# Finding the thickness of a film with (001) faces at which Rh (fcc) reaches a target density of states near the Fermi level

Using VASP with PBEsol, we search for the thickness of a film with (001) faces that gives Rh (fcc) a density of states near the Fermi level of 1.373 states/eV per atom, accepting any result within 0.030 states/eV per atom of this value. Within the present set of calculations, the setting can take only the values 3.8, 9.5, 15.2 and 20.9 Å, and values in between are not accessible.

The search opens with a run at 3.8 Å, which gives 2.253 states/eV per atom. With the first run placed at the outermost setting and its result above the target, every remaining candidate lies on one side. The next step is 9.5 Å, and it gives 1.496 states/eV per atom. The last step went in the right direction but not far enough, so we continue further to 15.2 Å, which gives 1.451 states/eV per atom. Moving on in the same direction, as the last step did not go far enough, we calculate at 20.9 Å and obtain 1.369 states/eV per atom. The target of 1.373 states/eV per atom is thus met within the tolerance, which concludes the search.

All calculations made in the course of this search appear in the table below, in the order in which they were run.

| thickness (Å) | DOS within 0.2 eV of the Fermi level (states/eV per atom) |
|---|---|
| 3.8 | 2.253 |
| 9.5 | 1.496 |
| 15.2 | 1.451 |
| 20.9 | 1.369 |